### Selecting a crystal with a target band gap from crystals that contain fluorine

Calculations with PBE in VASP are used to search 12 crystals that contain fluorine for one whose band gap comes to 6.657 eV, allowing a deviation of 0.200 eV, with one candidate calculated at a time. The formation energy of each candidate, known from earlier calculations, is listed in the following table.

```
candidate,structure,formation energy (eV/atom)
SrMgF4,Pmn2_1,-3.583
Cs2TiAgF6,Fm-3m,-2.683
LaLuF6,P2/m,-4.083
LiZnAlF6,P-31c,-3.000
RbBe2BO3F2,R32,-2.851
BaZnAsF,P4/nmm,-1.907
BaZnPF,P4/nmm,-1.907
SrMgF4,P4/mmm,-3.554
MgF2,Pa-3,-3.481
Mg2NF,P-3m1,-1.562
LuScF6,P-3m1,-3.969
NaTeH6O6F,R3,-1.234
```

Previous results for crystals that contain fluorine suggest an opposing trend: where the formation energy is higher, the band gap is mostly smaller, and the search draws on this.

The search begins with Mg2NF, whose band gap comes out as 0.263 eV. The result lies below the target, so the next candidate should have a lower formation energy. This is LuScF6, whose formation energy is -3.969 eV/atom, and it yields 5.849 eV. Since this is too low, a crystal with a lower formation energy is taken next: LaLuF6, with a formation energy of -4.083 eV/atom, which gives 6.458 eV. This is accordingly the crystal that the search set out to find.